Which strain along [11-20] under uniaxial stress brings the volume per atom of AlGaCu2O4 (P-3m1) to 10.24 Å³, give or take 0.01 Å³? Runs with LDA in CP2K 2026.2 settle it. The available runs cover -1, -0.5, 0, +0.5 and +1 % and nothing in between.

The search opens at 0 %, where the result is 10.17 Å³. The value so far is too low. Since stretching a crystal usually gives it more volume, the next setting to try is +1 %, which gives 10.24 Å³. This result falls inside the tolerance, and the search stops here.